Problem: which of 12 films with (11-20) faces has an ionisation energy of 7.37 eV, within 0.08 eV? The ionisation energy is calculated with r2SCAN in VASP 6.6.1, one candidate at a time. From earlier calculations, the band gap of every candidate is known. The values are:

\begin{tabular}{lrrr}
\hline
candidate & crystal structure & film & band gap (eV) \\
\hline
ScInO3(11-20) & R3c & 8.1 Å & 2.52 \\
MgCdS2(11-20) & R3m & 8.1 Å & 2.90 \\
MgCdTe2(11-20) & P3m1 & 9.2 Å & 2.53 \\
Al2PN(11-20) & R3m & 5.2 Å & 1.23 \\
GeSn2Te2Se(11-20) & P3m1 & 6.4 Å & 0.70 \\
MgPbSe2(11-20) & R-3m & 6.1 Å & 0.50 \\
ZnCdO2(11-20) & R3m & 3.4 Å & 1.91 \\
GaP(11-20) & wurtzite & 5.7 Å & 1.38 \\
ZnBeCdSe3(11-20) & P3m1 & 7.9 Å & 2.44 \\
AlInSbP(11-20) & P3m1 & 4.2 Å & 1.99 \\
Ga2BSbAs2(11-20) & P3m1 & 7.8 Å & 0.92 \\
CaClF(11-20) & P6\_3/mmc & 7.9 Å & 6.17 \\
\hline
\end{tabular}

Earlier results for films with (11-20) faces show that those with a larger band gap mostly have a higher ionisation energy. This guides the choice of the next candidate. The first candidate is AlInSbP(11-20). Its ionisation energy comes out at 5.62 eV. To raise the result, CaClF(11-20) is taken next, with a larger band gap of 6.17 eV. It gives 7.35 eV. This crystal meets the target 7.37 eV within the tolerance, so it is the one sought. The search ends after two runs.